**The density of crystals that contain beryllium and a search for a set value**

Goal: a density of 8.68 g/cm³, within 0.20 g/cm³, among 13 crystals that contain beryllium. Candidates are calculated singly with PBE in the unnamed code.

The table below lists the mean atomic mass of every candidate, known beforehand.

```
candidate	structure	mean atomic mass (u)
Be3Pd2S	R-3m	45
Be3CdS2	P4/mmm	34
Be2Br3	P4/mbm	52
Be3Te4	P6_3/m	77
LiBeS3	P4mm	22
BeCd2S3	P3m1	55
BeC3	R-3m	11
Be7S	P4/mmm	12
Be3Au	I4/mmm	56
Be7S	P-6m2	12
Zn2Be3Se5	I-4m2	55
ZnBe3Se4	F-43m	51
Be2H3	R-3m	4
```

Earlier results hold a useful trend for crystals that contain beryllium. Their densities mostly rise with their mean atomic masses, so a higher mean atomic mass points to a higher density, and this guides the choice. Starting with Be2Br3, the density comes out as 3.74 g/cm³. This is too low, so the next candidate has a higher mean atomic mass: Be3Au, at 56 u. It gives 8.78 g/cm³. Its value matches the target of 8.68 g/cm³ within the tolerance, so this is the crystal we were looking for.